**Screening crystals that contain niobium for a given density of states near the Fermi level**

This section searches 13 crystals that contain niobium for a crystal with a density of states near the Fermi level of 0.41 states/eV per atom, allowing a deviation of 0.03 states/eV per atom. Calculations with PBE in SIESTA are carried out for one candidate after another. The table below lists the volume per atom of each candidate, taken from earlier calculations.

| candidate | volume per atom (Å³) |
|---|---|
| NbC (WC type) | 11.7 |
| TaNbO4 (Cmmm) | 12.0 |
| TiNbN2 (P4/mmm) | 10.3 |
| ZrHfNb2W2 (Imm2) | 19.3 |
| HfTaNbC3 (P3m1) | 11.7 |
| Ti7Nb2 (P-6m2) | 17.5 |
| BaZrNbPbO6 (Pmm2) | 14.4 |
| NbCr2MoN2 (P4mm) | 11.0 |
| TaNb3C4 (Cmmm) | 11.3 |
| HfNbCr2N2 (P4mm) | 11.7 |
| NbAl4Mo (F222) | 16.2 |
| NbWCN (Pmm2) | 10.8 |
| Hf4NbN5 (R-3m) | 11.6 |

For crystals that contain niobium, earlier results show a general trend: where the volume per atom is larger, the density of states near the Fermi level is mostly higher. This trend guides the choice. Starting with TaNbO4, the search obtains a density of states near the Fermi level of 0.51 states/eV per atom. This is too high, so the next candidate should have a smaller volume per atom: NbCr2MoN2, with 11.0 Å³. It gives 0.43 states/eV per atom. This crystal meets the target of 0.41 states/eV per atom within the tolerance, and the search ends after two runs.